At which pressure does the volume per atom of NaCoO2 (R-3m) come to 9.087 Å³ within 0.030 Å³? This was determined from a series of PBE calculations performed with SIESTA. Runs are available at 0, 2.5, 5, 7.5 and 10 GPa and at no other settings.

The initial setting of 7.5 GPa results in 9.241 Å³. The value obtained so far is too high. Since pressure lowers the volume per atom, the next run was made at 10 GPa, which gives 9.107 Å³. As this falls within the tolerance, the search stops, having taken two runs in total.